**Exercise: a search through crystals that contain palladium for a chosen bulk modulus**

We have 8 crystals that contain palladium and want the one with a bulk modulus of 157.82 GPa, allowing 4.00 GPa. The bulk modulus is calculated with PET-MAD-S 1.6+D3(BJ) in UPET for one candidate at a time. Earlier calculations give the formation energy of each candidate, listed in the table below.

| candidate | structure | formation energy (eV/atom) |
|---|---|---|
| PdPt3S8 | R-3m | -0.489 |
| Ti2PdPtSiGe | P-4m2 | -0.825 |
| PdPtTe4 | P2_1/c | -0.280 |
| Rb4PdPtC4 | C2/m | -0.113 |
| LiZrAlPd | F-43m | -0.638 |
| LiTiAlPd | F-43m | -0.578 |
| Ti2PdPtSiGe | Pmm2 | -0.817 |
| LiHfAlPd | F-43m | -0.600 |

We pick candidates with one trend in mind. In earlier results for crystals that contain palladium, a higher formation energy mostly came with a lower bulk modulus.

First we calculate LiZrAlPd and obtain 116.89 GPa.

The value is too low, so we choose Ti2PdPtSiGe (P-4m2), which has a lower formation energy of -0.825 eV/atom. The calculation gives 158.83 GPa.

We are within the tolerance now, so the search stops here with this crystal after two runs.